Selection of a crystal of prescribed transverse speed of sound from crystals that contain oxygen

Sequential SOGGA calculations in VASP are used to identify, among 9 crystals that contain oxygen, a crystal with a transverse speed of sound of 3.640 km/s within 0.060 km/s.

Earlier calculations give the mean nearest-neighbour distance of each candidate:

| candidate | mean nearest-neighbour distance (Å) |
|---|---|
| Y3AlO6 (R3) | 2.027 |
| Hf2SiGeO8 (I-4m2) | 1.757 |
| YAl3O6 (R3) | 1.904 |
| ZrHfSiGeO8 (I-4m2) | 1.760 |
| TeSeO6 (R-3) | 1.827 |
| LaScO3 (P-6m2) | 2.206 |
| LaLuO3 (P-6m2) | 2.285 |
| Zr2SiGeO8 (I-4m2) | 1.762 |
| W2S5O (I4/mmm) | 2.164 |

The selection is guided by earlier results for crystals that contain oxygen: in these, the transverse speed of sound mostly falls as the mean nearest-neighbour distance rises.

1. For LaLuO3, the first candidate, the calculated transverse speed of sound is 2.538 km/s.
2. The result is too low. Next is a crystal with a smaller mean nearest-neighbour distance: YAl3O6, with 1.904 Å. It gives 4.831 km/s.
3. The last two points, taken as linear, give a mean nearest-neighbour distance of about 2.102 Å for the target. The nearest remaining candidate, W2S5O with 2.164 Å, gives 2.984 km/s.
4. A straight line through the last two results places the target at a mean nearest-neighbour distance of about 2.072 Å. The closest remaining candidate is Y3AlO6 (2.027 Å), which gives 3.673 km/s.

As this result lies within tolerance of the target value, this crystal is the one sought.